**Worked solution: matching the product of resistivity and mean free path of Be (hcp) by choice of pressure**

Here I determine the pressure at which Be (hcp) reaches a product of resistivity and mean free path of 19.116 ×10⁻¹⁶ Ω m², within 0.030 ×10⁻¹⁶ Ω m², by calculation with LDA in Elk. The structures used here had already been relaxed with PBEsol. I can only carry out calculations at 0, 2.5, 5 and 10 GPa and at no other setting.

The first run, at 0 GPa, gives 19.471 ×10⁻¹⁶ Ω m². Starting from the extreme setting gave a value that is too high, so I move inward to 5 GPa. The result is 19.115 ×10⁻¹⁶ Ω m². The result lies within the tolerance, and I end the search. Interpolating between the runs, I would expect exactly 19.116 ×10⁻¹⁶ Ω m² at about 4.99 GPa.